### Finding the biaxial strain in the (001) plane that gives NiSbS (P2_13) the wanted volume per atom

Here we search for the biaxial strain in the (001) plane at which the volume per atom of NiSbS (P2_13) equals 17.147 Å³ to within 0.030 Å³, using PBEsol in Quantum ESPRESSO. We can only run the calculation at 0, +0.8, +1.6 and +2.4 %.

The starting point is 0 %, with a result of 16.755 Å³. With the value too low at this point, the physics helps: stretching a crystal usually gives it more volume. Following that, the next setting is +1.6 %, which gave 17.134 Å³. That falls within the tolerance, which finishes the search after two runs.